## The pressure at which Re2Mo2Se7S (P3m1) has the wanted density

Which pressure puts the density of Re2Mo2Se7S (P3m1) at 8.6 g/cm³, within 0.1 g/cm³? Calculations with rev-vdW-DF2 in Quantum ESPRESSO settle it. Runs are only available at 0, 2, 4 and 6 GPa.

The first run, at 0 GPa, gives 8.0 g/cm³. Since pressure raises the density and the value so far is too low, 2 GPa is the next setting to try. It gives 8.3 g/cm³.

A linear estimate from the last two runs points to about 4.0 GPa, so I ran the nearest setting, 4 GPa: 8.6 g/cm³. This is within the tolerance, and the search is done.

The table lists every run from above in the order it was made.

\begin{tabular}{lr}
\hline
pressure (GPa) & density (g/cm³) \\
\hline
0 & 8.0 \\
2 & 8.3 \\
4 & 8.6 \\
\hline
\end{tabular}